We want to find the pressure that brings the change in volume per atom of H2C9S2N2Cl2 (P-1) to -6.241 %, within 0.300 %. The change in volume per atom is calculated with PET-MAD-S 1.6+D3(BJ), using UPET. Only the settings 0.5, 1, 1.5 and 2 GPa can be used for the calculations.

The search begins at 2 GPa. The result is -9.956 %. The starting setting sat at the edge of what is available, and the value it produced is too low. That leaves only settings on one side. Running 1.5 GPa next gives -8.188 %. Drawing a straight line through the last two results gives about 0.95 GPa for the target. The closest setting that can be run is 1 GPa. It gives -6.083 %. That is within the accepted range of the target, so the search finishes here.